The question here is which of 11 crystals that contain lead has a formation energy of −2.75 eV/atom, within 0.08 eV/atom. The formation energy is calculated for one candidate at a time with SevenNet-l3i5 in SevenNet.

For each candidate, the volume per atom is known from previous calculations. The values are as follows.

| candidate | structure | volume per atom (Å³) |
|---|---|---|
| CaSn2PbO6 | Pmm2 | 14.03 |
| SrTi2PbO6 | Amm2 | 12.68 |
| AuPb4 | Ccce | 29.57 |
| SrCrPbBiSe6 | F-43m | 28.63 |
| PbSbAsO6 | P-31c | 14.26 |
| ScPb2SbO6 | Fm-3m | 13.71 |
| BaPbSO5 | Cm | 17.82 |
| SnPbSO2 | I4mm | 17.40 |
| ZrTiSnPbO6 | Pmm2 | 14.53 |
| TaPb2AsS6 | C2/m | 23.51 |
| Pb5TeS4 | I4/m | 28.75 |

Among crystals that contain lead, earlier results show that those with a larger volume per atom mostly have a higher formation energy. This guides the choice of the next candidate.

Starting the search, AuPb4 is calculated first and gives −0.06 eV/atom.

Since the result lies above the target, a crystal with a smaller volume per atom is taken next: SrTi2PbO6, at 12.68 Å³, which gives −2.72 eV/atom.

With this value the crystal meets the requirement, and no further candidates need to be calculated.